### Finding the share of Se replaced by S that gives Na2MgSe2 (P-4m2) a chosen volume per atom

For Na2MgSe2 (P-4m2), the question is at which share of Se replaced by S the volume per atom reaches 25.8 Å³, within 0.2 Å³. Calculations with MACE-MPA-0 in MACE answer it one run at a time. It helps to keep in mind that the calculations cover just 0, 25, 50, 75 and 100 %, and nothing beyond these settings.

A first calculation at 0 % yields 28.9 Å³. The first run already used a setting at one end of the available range, and its result came out too high. That leaves only settings on one side to try, so the next run uses 25 %. It gives 28.1 Å³. The last two points, joined by a straight line, suggest about 97 %. So the next run is at 100 %, the nearest setting, with a result of 25.7 Å³. The value now falls within the accepted range around the target, so the search is complete after three runs.